This page records a search among 11 crystals of two elements for a phonon-limited resistivity at 300 K of 5.75 μΩ cm, with a tolerance of 1.00 μΩ cm. Each candidate is calculated in turn with PBEsol in the unnamed code. Earlier calculations give the following Drude plasma energies for the candidates.

```
candidate,structure,Drude plasma energy (eV)
AlRu5,P-62m,4.3
LaPt5,P6/mmm,4.9
WMo,Fd-3m,7.7
AgPt3,Cu3Au type,6.6
TiRh3,Cu3Au type,6.1
Pt3Ir,P4/mmm,7.3
Zn3Pt,P-6m2,7.0
HfCd3,I4/mmm,4.8
ZrRu,CsCl type,5.0
IrSn,NiAs type,6.3
Cu2Rh,CdI2 type,6.6
```

Among crystals of two elements, a higher Drude plasma energy has mostly gone with a lower phonon-limited resistivity at 300 K in earlier results. We use this to choose the next candidate.

The first candidate is AlRu5, and its phonon-limited resistivity at 300 K comes out as 54.87 μΩ cm.

Too high, then, so we look for a higher Drude plasma energy and pick WMo (7.7 eV). The result is 5.96 μΩ cm.

The result meets the target of 5.75 μΩ cm, so this is the crystal we wanted.